The aim is to find, among 11 crystals of space group P-3m1, one with a mean nearest-neighbour distance of 2.125 Å, within a tolerance of 0.030 Å. The calculations use PBEsol in VASP and are done one candidate at a time.

The following table lists the known mean atomic mass of each candidate.

\begin{tabular}{lr}
\hline
candidate & mean atomic mass (u) \\
\hline
SrHfCl2 & 84 \\
Ni2Cu & 60 \\
Nb2C & 66 \\
SrSi2Sn2 & 76 \\
Ba2SrZrTi2O9 & 46 \\
SrCa3Nb2O9 & 36 \\
MgCd2P2 & 62 \\
Ti3NiRh2 & 68 \\
Zr3CN2 & 52 \\
KTlI2 & 124 \\
Ca3ZrTi2O9 & 30 \\
\hline
\end{tabular}

The choice is guided by what earlier results show for crystals of space group P-3m1: where the mean atomic mass is higher, the mean nearest-neighbour distance is mostly larger as well.

1. For the first candidate, MgCd2P2, the mean nearest-neighbour distance comes out as 2.640 Å.
2. Since the result exceeds the target, the next choice is Ca3ZrTi2O9, whose mean atomic mass of 30 u is lower. It yields 2.052 Å.
3. From a linear estimate based on the last two results, the target should lie at a mean atomic mass of roughly 34 u. We take SrCa3Nb2O9, whose mean atomic mass of 36 u is nearest, and get 2.078 Å.
4. A linear estimate from the last two results points to a mean atomic mass of about 47 u. The closest candidate left is Ba2SrZrTi2O9, at 46 u. It gives 2.143 Å.

The search therefore ends with this crystal.